### Which strain along [11-20] under uniaxial stress brings the mean nearest-neighbour distance of NaTi2O3 (P-3m1) to a set value

For NaTi2O3 (P-3m1), the mean nearest-neighbour distance is to be brought to 2.1364 Å, within 0.0010 Å, by choosing the strain along [11-20] under uniaxial stress. Calculations with MACE-MPA-0 in MACE at different settings settle the question. Here the available settings are -3.6, -2.4, -1.2 and 0 %, and results exist for no others.

A first calculation at -1.2 % yields 2.1402 Å. The result up to now is too high. It is known that stretching a crystal usually moves its atoms apart, so the setting should be changed in that sense, and we therefore try -2.4 %, obtaining 2.1335 Å. The target of 2.1364 Å lies between the results for -2.4 % and -1.2 %, which are neighbouring settings, yet neither result is within the tolerance. The closer of the two is -2.4 %, with 2.1335 Å, and a straight line between the two results reaches the target at about -1.9 %.